We seek the strain along [001] under uniaxial stress at which ReMoS4 (C2/m) has a density of 6.63 g/cm³ (tolerance 0.01 g/cm³). The density is calculated with PBE+D3(BJ), using VASP. We may carry out runs at -2, -1, 0, +1 and +2 % and at no intermediate or additional settings.

Starting at 0 %, the calculation gives 6.67 g/cm³.

The value so far is too high. Since stretching a crystal usually lowers its density, the next setting to try is +1 %, which gives 6.63 g/cm³. This is within the tolerance of the target, so the search ends here.